**Search for the pressure at which Mg2ZnCdO4 (R-3m) reaches a given volume per atom**

At which pressure does the volume per atom of Mg2ZnCdO4 (R-3m) reach 9.40 Å³, within 0.04 Å³? Calculations with N12 in VASP answer this. Only the settings 0, 5, 10 and 15 GPa are available for runs.

A first run at 0 GPa yields 10.15 Å³. It is known that pressure lowers the volume per atom. As the value so far is too high, 5 GPa is chosen next and yields 9.86 Å³. The last two runs give a linear estimate of about 12.9 GPa, so the next run is at 15 GPa, the nearest available setting. It gives 9.39 Å³. That is close enough to 9.40 Å³, and no further runs are made.